**Which of the crystals of four elements reaches the target effective hole mass**

Among 14 crystals of four elements, we look for an effective hole mass of 0.8 mₑ, within 0.1 mₑ, and run vdW-DF-cx in SIESTA 5.4.2 on one candidate at a time. We take the crystal structures as relaxed with r2SCAN and do not relax them again. Previous calculations supply the minimum direct gap for each candidate, listed here.

| candidate | minimum direct gap (eV) |
|---|---|
| LaLu2YO6 (P4/mmm) | 1.1 |
| SrGeH2O4 (I-42d) | 4.4 |
| La3Ti2N3O4 (I-4m2) | 1.0 |
| ScAu2BiO4 (P-3m1) | 1.9 |
| LuSc2AlO6 (P-6m2) | 3.5 |
| BaLi2Ta2O7 (I4/mmm) | 2.5 |
| LaYSc2O6 (P4/mmm) | 2.6 |
| AlIn2As2P (Cm) | 0.7 |
| Ga3BP2N2 (P-4m2) | 0.4 |
| Sc2PbB2S7 (R32) | 2.2 |
| LuGe3H3O6 (R3m) | 2.3 |
| AlAu2BiO4 (P-3m1) | 1.1 |
| YGe3H3O6 (R3m) | 2.2 |
| CsInMoS4 (F-43m) | 1.3 |

Among crystals of four elements, a larger minimum direct gap mostly goes with a larger effective hole mass, according to earlier results. The search uses this to pick the next candidate.

1. We begin with AlIn2As2P, which gives 0.1 mₑ.
2. The result falls short of the target. We therefore pick CsInMoS4, whose minimum direct gap is larger at 1.3 eV, and obtain 1.0 mₑ.
3. Too high. The next candidate, LaLu2YO6, has a smaller minimum direct gap (1.1 eV) and yields 0.8 mₑ.

With this result the search finds its crystal and stops after three runs.